We search 15 crystals that contain iridium for one with a formation energy of -0.27 eV/atom, within 0.06 eV/atom, computing candidates one by one with SevenNet-0 in SevenNet. Known values of mean atomic mass for all candidates:

| candidate | structure | mean atomic mass (u) |
|---|---|---|
| Ni4Pt3IrSi8 | Pm | 77.3 |
| Co5Ir3 | Fmm2 | 108.9 |
| Ni3IrSi2Ge2 | I4mm | 71.2 |
| PdIrGe | P4/nmm | 123.8 |
| BaSrIrO4 | I4mm | 68.7 |
| TaCo2Ir | P4/mmm | 122.8 |
| CaIrO3 | Cmcm | 56.1 |
| Pt2Ir2Si3Ge | Pm | 116.4 |
| AlIr3 | P-3m1 | 150.9 |
| HfNiIrSi2 | I-4m2 | 97.1 |
| Co3Ir5Mo8 | Fmm2 | 119.1 |
| PtIrO4 | P-42_1m | 75.2 |
| Ni3Pd2Pt2IrSi4 | Pm | 90.3 |
| TiCu2Ir | F-43m | 91.8 |
| NiPt2IrSi4 | Pm | 94.2 |

The choice is guided by earlier results for crystals that contain iridium: where the mean atomic mass is higher, the formation energy is mostly higher as well.

1. First up is Pt2Ir2Si3Ge: -0.66 eV/atom.
2. With the result too low, we turn to PdIrGe, which has a higher mean atomic mass (123.8 u). Result: -0.37 eV/atom.
3. Too low. Moving to a higher mean atomic mass, we try AlIr3 (150.9 u) and get -0.30 eV/atom.

The search is therefore over: this crystal meets -0.27 eV/atom.